This section determines the pressure for which Al3InN4 (P3m1) has a density of 4.54 g/cm³, with a tolerance of 0.01 g/cm³. The calculations were done with UPET 0.3.1 at the PET-OMat-S level. Permitted settings for the runs: 0, 2, 4, 6 and 8 GPa.

At 0 GPa, the calculated value is 4.39 g/cm³. Pressure raises the density, and the value so far is too low. The next run accordingly uses 2 GPa and yields 4.45 g/cm³.

The change was in the right direction but too small. A run further on, at 4 GPa, yields 4.50 g/cm³. A straight line through the last two points meets the target at about 5.6 GPa, so the next run is at 6 GPa, the nearest available setting. It gives 4.54 g/cm³. This meets the target of 4.54 g/cm³ within the tolerance, and the search stops here.